The aim here is to find the thickness of a film with (11-20) faces for which La2O3 (P-3m1) has a mean nearest-neighbour distance of 2.2773 Å, to within 0.0030 Å. Calculations were carried out with MACE at the MACE-MPA-0 level. Runs are available at 3.9, 5.9, 7.8 and 9.8 Å and at no other settings.

The initial setting of 7.8 Å results in 2.3120 Å. The value exceeds the target. To establish the direction of change, we ran a second calculation at 9.8 Å, which yields 2.3399 Å. This moves away from the target. Going in the opposite direction to 3.9 Å yields 2.2788 Å. This lies within the tolerance, and the search ends here.